The task is to find the biaxial strain in the (001) plane at which the minimum direct gap of Al2AsP (P-4m2) reaches 1.445 eV, within 0.003 eV. PBE+D3(BJ) calculations in GPAW provide the answer. The setup permits calculations at -1, 0, +1 and +2 % and at no other settings.

A first calculation at 0 % returns 1.440 eV.

The value falls short of the target. A single run gives no direction, so we try +1 % next and get 1.375 eV.

The change goes the wrong way. The next run, at -1 % on the other side, gives 1.454 eV.

The available settings do not include one that hits the target. Settings -1 % and 0 % are adjacent and their results enclose 1.445 eV, but both miss the tolerance. Setting 0 % gives the closer value, 1.440 eV. A straight line through the two results crosses the target at about -0.4 %.